Which of 14 crystals that contain hafnium has a band gap of 2.9 eV, within 0.1 eV? The band gap is calculated with PBE in GPAW 26.7.0, one candidate at a time. Before these calculations, the structures had been relaxed with PBEsol. The mean atomic mass of every candidate is already known and is listed below.

```
candidate,structure,mean atomic mass (u)
Hf2TiCN2,I4mm,74.15
HfCu,CsCl type,121.02
Sr2HfSnO6,Pmna,56.84
Hf3SiGe2N8,Pm,58.63
Hf3GeO8,P-4m2,61.34
HfTiC,R3m,79.46
HfTi2GeO8,Pm,39.57
ZrHfNi2Si4,Pm,62.43
HfTi2NbN4,P2/m,52.89
ZrHfO4,R-3m,55.62
Hf4Al6CuAu,C2/m,94.70
HfTiO4,P4/mmm,48.39
HfTiSn2O6,I4mm,55.98
LiHf2InO6,R3,57.47
```

For crystals that contain hafnium, earlier results show that mean atomic mass and band gap mostly move in opposite directions: a higher mean atomic mass usually means a smaller band gap. The choice follows from this.

First, ZrHfO4 is calculated. The result is 3.5 eV. The value exceeds the target, which points to a crystal with a higher mean atomic mass. ZrHfNi2Si4 has 62.43 u, and its calculation gives 0.0 eV. The linear estimate from the last two results is a mean atomic mass of about 56.79 u. Of the crystals left, Sr2HfSnO6, at 56.84 u, is nearest, and it gives 2.9 eV. Its value matches the target of 2.9 eV within the tolerance, and the search stops after three runs.